Which biaxial strain in the (100) plane gives TiSi2O6 (C222) the wanted mean nearest-neighbour distance

Search for TiSi2O6 (C222): at what biaxial strain in the (100) plane is the mean nearest-neighbour distance equal to 1.628 Å, within 0.001 Å? Each run is an LDA calculation in VASP. Runs are available only at -2.4, -1.2, 0, +1.2 and +2.4 %.

Run 1 at 0 % gives 1.634 Å. So far the value is too high. The search moves to −2.4 % because stretching a crystal usually moves its atoms apart. Result: 1.627 Å. This meets the target of 1.628 Å. No further runs.